**Picking a crystal from crystals that contain tellurium by its density**

The question is which of 9 crystals that contain tellurium has a density of 5.044 g/cm³, within 0.100 g/cm³. I calculated candidates one at a time using PET-MAD-S 1.6 in UPET 0.3.1. I had the mean atomic mass for every candidate beforehand. Here it is:

| candidate | mean atomic mass (u) |
|---|---|
| Mg6Te4SeS (C2/m) | 63.9 |
| Mg3SnTe2Se2 (Pmmm) | 75.6 |
| Cd5PbTe6 (C2/m) | 127.9 |
| PdTe2 (CdI2 type) | 120.5 |
| BeGeTeC (I2_12_12_1) | 55.3 |
| CuAg3Hg2Sn2Te8 (C2) | 127.9 |
| MgZn5Sn2Te8 (P3m1) | 100.6 |
| Sc6VTe2 (P-62m) | 64.0 |
| HfTeH2 (P4/mmm) | 77.0 |

For crystals that contain tellurium, earlier results point to a pattern: a higher mean atomic mass usually comes with a higher density. That is what I went by here. First candidate: CuAg3Hg2Sn2Te8, with 6.415 g/cm³. Too high. I moved to MgZn5Sn2Te8, whose mean atomic mass is lower at 100.6 u, and got 5.128 g/cm³. That matches the target of 5.044 g/cm³ within the tolerance, so this crystal is the one, found after two runs.